**Screening crystals that contain platinum by net spin moment per atom**

We search 9 crystals that contain platinum for a net spin moment per atom of 1.133 μB, within 0.050 μB, using PBE calculations in FLEUR MaX-R8.1, one candidate after another. The crystal structures were relaxed beforehand with PBEsol, a different method from the one used for these values.

For each candidate, the density of states near the Fermi level was obtained in earlier calculations. The values are collected here.

```
candidate      structure  DOS within 0.2 eV of the Fermi level (states/eV per atom)
NiCuPt      half-Heusler                                                       1.43
Mn2CoNi4Pt          Pmm2                                                       1.14
Mn2FePd4Pt          Pmm2                                                       0.80
CoNi2Pt             P2/m                                                       1.27
Co2Pd5Pt              Pm                                                       1.05
MnNi5PdPt           Pmmm                                                       1.45
Fe2NiPt             Cmmm                                                       0.61
TiPt4Mo            F-43m                                                       0.92
FeNiPt2           P4/mmm                                                       0.84
```

In earlier results for crystals that contain platinum, crystals with a higher density of states near the Fermi level mostly show a smaller net spin moment per atom. That is the rule used here to select candidates. The first candidate is NiCuPt, with a net spin moment per atom of 0.316 μB. Too low. A lower density of states near the Fermi level is needed, so TiPt4Mo (0.92 states/eV per atom) is next, giving 0.268 μB. The result for TiPt4Mo moved away from the target, against the rule of thumb, so density of states near the Fermi level is not all that counts. The search goes on. Since the result is too low, we pick a crystal with a lower density of states near the Fermi level, namely Mn2FePd4Pt (0.80 states/eV per atom), and get 1.524 μB. A straight line through the last two results puts the target at a density of states near the Fermi level of about 0.84 states/eV per atom. Among the candidates left, FeNiPt2 comes nearest (0.84 states/eV per atom), and it gives 1.177 μB. Here the search ends, since this is the crystal we wanted.